The search seeks, among 11 crystals that contain gallium, one with a mean nearest-neighbour distance of 2.669 Å to within 0.010 Å, calculating each candidate in turn with SCAN+rVV10 in VASP.

The mean atomic mass of each candidate is already known:

| candidate | mean atomic mass (u) |
|---|---|
| GaInSbAs (P3m1) | 95 |
| Al5GaAs6 (P-4m2) | 55 |
| Al2GaInP4 (P3m1) | 45 |
| Al2GaInN4 (P3m1) | 37 |
| GaS (Pnnm) | 51 |
| Al5GaSb6 (P-4m2) | 78 |
| Ga3AsP2 (I-4m2) | 58 |
| AlGaTe5 (I-4) | 105 |
| Ga4SbAs2P (P-42m) | 73 |
| Al2GaAs3 (Imm2) | 58 |
| Al5GaP6 (P-4m2) | 33 |

Candidates are selected according to a trend among crystals that contain gallium: earlier results show that a higher mean atomic mass mostly goes with a larger mean nearest-neighbour distance.

The first candidate, Al2GaAs3, gives a mean nearest-neighbour distance of 2.450 Å.

Since the value is too low, Al5GaSb6 follows, with its higher mean atomic mass of 78 u. The result is 2.663 Å.

This crystal is therefore the one sought, and the search ends.